### Screening of crystals that contain nickel for a given density of states near the Fermi level

The question is which of 14 crystals that contain nickel has a density of states near the Fermi level of 0.839 states/eV per atom, within 0.030 states/eV per atom. The density of states near the Fermi level is calculated for one candidate at a time with PBEsol in GPAW 26.7.0.

The volume per atom of each candidate is known from earlier calculations and is listed below.

```
candidate	volume per atom (Å³)
MnNiRuGe (F-43m)	12.60
V2CoNiSi2 (R3m)	13.13
Ni3AgSn2Sb (Cm)	16.84
AlCoNiRh (I-4m2)	12.00
MnCoNi3Pd3 (P-4m2)	12.48
In2Ni3PBr (R3m)	16.30
CaNiAuP2 (I-4m2)	16.22
MnFe2Ni2Pt3 (Pmmm)	12.90
AlNiRh (P3m1)	12.72
MgNiBi (half-Heusler)	19.60
In3Ni2 (P-3m1)	17.24
TiAlNi2 (Heusler)	12.40
CoNi2RuGe4 (Pm)	13.42
In2Ni3Bi2 (C2/m)	18.87
```

Among crystals that contain nickel, earlier results indicate that a larger volume per atom mostly goes with a lower density of states near the Fermi level. The search uses this as a guide.

The first calculation concerns In3Ni2. Its density of states near the Fermi level comes out at 0.337 states/eV per atom. As the value is too low, a candidate with a smaller volume per atom is selected, namely MnCoNi3Pd3, with 12.48 Å³. Its result is 1.081 states/eV per atom. A linear estimate through the last two points indicates a volume per atom of about 14.03 Å³ for the target. The remaining candidate nearest to this is CoNi2RuGe4, at 13.42 Å³, which gives 0.404 states/eV per atom. A straight line through the last two results puts the target at a volume per atom of about 12.82 Å³. Of the remaining candidates, MnFe2Ni2Pt3 comes closest (12.90 Å³), and it gives 0.853 states/eV per atom. This lies within the tolerance, and the crystal is accordingly the one being looked for.